We search 12 films that contain ruthenium for a density of states near the Fermi level of 0.820 states/eV per atom, with a tolerance of 0.020 states/eV per atom, calculating one candidate at a time with r2SCAN in the unnamed plane-wave code. For each candidate the mean nearest-neighbour distance is known from earlier work, and the values are shown below.

```
candidate,crystal structure,film,mean nearest-neighbour distance (Å)
Al6Ni5Ru5Ge4(110),–,"10 Å, Ge at the surface",2.4998
RuOsB4(110),Pmm2,9.7 Å,1.9032
Al2CoRu(110),Heusler,6.2 Å,2.4927
Al3CuRu2(110),P4/mmm,8.6 Å,2.5211
Al3CoRu2(100),Cmmm,8.3 Å,2.5164
RuSi(110),CsCl type,12.3 Å,2.4703
TiAl5Ru6(010),Cmmm,12.7 Å,2.5688
IrRuSiGe(110),P4mm,10.3 Å,2.4877
Al2CuRu(110),P4/mmm,6.4 Å,2.5525
Ru2Si(100),Pnma,7.9 Å,2.4377
Ti5Ru4W(101),P4/mmm,9.0 Å,2.5484
RuB2(100),Pmmn,10.0 Å,1.8985
```

In earlier results for films that contain ruthenium, crystals with a larger mean nearest-neighbour distance have usually had a higher density of states near the Fermi level. The search makes use of this trend.

The first candidate is Al2CuRu(110), whose density of states near the Fermi level comes out at 0.380 states/eV per atom. The result is below the target, so we move to a crystal with a larger mean nearest-neighbour distance. We choose TiAl5Ru6(010) (2.5688 Å), which gives 0.815 states/eV per atom. That is within the tolerance, so the search ends here after two runs.